**What biaxial strain in the (0001) plane gives LuBO3 (R-3c) the in-plane stress we are after**

You wanted to know what biaxial strain in the (0001) plane brings the in-plane stress of LuBO3 (R-3c) to 2.3 GPa, give or take 0.5 GPa. I ran CHGNet 0.3.0 calculations in the chgnet package to find out. I should mention that I'm limited to -2, -1, +1 and +2 %, and runs at any other setting aren't possible.

A first calculation at -1 % came out at -2.3 GPa. Because more stretching needs more tensile stress, a value that is too low tells you which side of the range to search. I therefore went to +2 % and got 5.0 GPa. A linear estimate from the last two points puts the target at roughly +0.9 %, so the next run was at +1 %, the closest available setting, giving 2.4 GPa. That falls within the tolerance, so no further runs were needed.